Among 16 crystals of two elements, we want the one that reaches a minimum direct gap of 2.2 eV, within 0.1 eV. We compute the minimum direct gap with PBE in CP2K 2026.2, one crystal after another. We take the crystal structures as relaxed beforehand with PBEsol, and compute everything here on top of them.

We already know the mean atomic mass of every candidate, so we list it here:

```
candidate,mean atomic mass (u)
SnO2 (I4/m),50.2
ZnS (zinc blende),48.7
Al4C3 (R-3m),20.6
Rb2S3 (Cmc2_1),53.4
SiSn (P3m1),73.4
BP (wurtzite),20.9
SiC4 (R-3m),15.2
ZrO2 (I4/m),41.1
HgSe (P3_121),139.8
GeSe2 (I-42d),76.9
Si3N4 (P6_3/m),20.0
Sr3P4 (Fdd2),55.3
ZnS (P6_3/mmc),48.7
Na2S (antifluorite),26.0
SiGe (Ama2),50.4
Sc2O3 (P-3m1),27.6
```

For crystals of two elements, earlier results tell us something useful: when the mean atomic mass is higher, the minimum direct gap is mostly smaller. So we let the mean atomic mass steer the search. First up is GeSe2. It comes out at 1.7 eV. That is too low, so we pick a crystal with a lower mean atomic mass: SiSn, at 73.4 u, which gives 0.6 eV. Here SiSn pulls us away from the target, contrary to what mean atomic mass suggests. So mean atomic mass is not all that matters, and we continue. Since we're below the target, we try ZrO2, with its lower mean atomic mass of 41.1 u. It gives 4.2 eV. The linear estimate from our last two results points to a mean atomic mass of about 59.0 u. We take Sr3P4, nearest at 55.3 u, and get 1.1 eV. We take a linear estimate through the last two results: a mean atomic mass of about 50.3 u. The best match left is SnO2, at 50.2 u, which gives 0.5 eV. That goes against the rule of thumb: SnO2 takes us away from the target. Clearly mean atomic mass isn't the whole story, so we continue. Since we're below the target, we try ZnS (zinc blende), with its lower mean atomic mass of 48.7 u. It gives 2.2 eV. That matches what we want, so this crystal is our answer.